The question is this. At which strain along [100] under uniaxial stress does the minimum direct gap of ScAl2GaN4 (P4mm) reach 0.68 eV, within 0.01 eV? Calculations with WC in FLEUR will answer it. The geometries were not relaxed with the same method. They had been relaxed with PBE in advance. Calculations are available only at the following settings: -3, -2, -1 and 0 %.

The first setting is −2 %. It gives 0.62 eV. The value is below the target. The direction to move is not yet known, so we try 0 %. The result is 0.73 eV. A straight line through the last two runs reaches the target at about −0.9 %. The nearest available setting is −1 %. It gives 0.68 eV. This lies within the tolerance of the target, so the search ends.